## Finding the biaxial strain in the (0001) plane that gives ZnCdSn2O6 (R3) a set mean nearest-neighbour distance

For ZnCdSn2O6 (R3), the biaxial strain in the (0001) plane that gives a mean nearest-neighbour distance of 2.0608 Å, within 0.0006 Å, is sought with PBEsol calculations in VASP 6.6.1. Available settings for runs: -0.5, 0, +0.5 and +1 %, and none in between.

A first calculation at 0 % yields 2.0654 Å.

Because stretching a crystal usually moves its atoms apart, a value that is too high points to −0.5 %. That setting gives 2.0612 Å. This is within tolerance of the target, 2.0608 Å, and the search ends after two runs.